On the shear strain between [001] and [110] required for a given band gap of Al4Sb3P (P-4m2)

To find the shear strain between [001] and [110] at which Al4Sb3P (P-4m2) has a band gap of 0.659 eV (within 0.006 eV), I ran a series of PBEsol calculations in VASP. It should be said that the calculations are restricted to 0, +1.5, +3 and +4.5 %.

At 0 %, the calculation gives 0.720 eV. An extreme setting was used first, and the value it produced is too high. The remaining options are all on one side, so the next run is at +3 %, with the result 0.656 eV. This lies within the tolerance, so the search ends here. If one interpolates between the runs, a value of exactly 0.659 eV corresponds to about +2.86 %.